Using PBEsol in GPAW, we search for the biaxial strain in its plane that gives CdPSe3 (single layer) a band gap of 1.000 eV, within 0.020 eV. At settings other than 0, +1, +2 and +4 %, no runs could be done.

The search begins at +2 %, and the result there is 1.185 eV. This is too high, and one run does not show which way to go, so a second run is made at 0 %. It gives 1.416 eV.

A straight line through the last two runs reaches the target at about +3.6 %. The nearest available setting is +4 %, which gives 0.987 eV. This meets the target within the tolerance, which ended the search.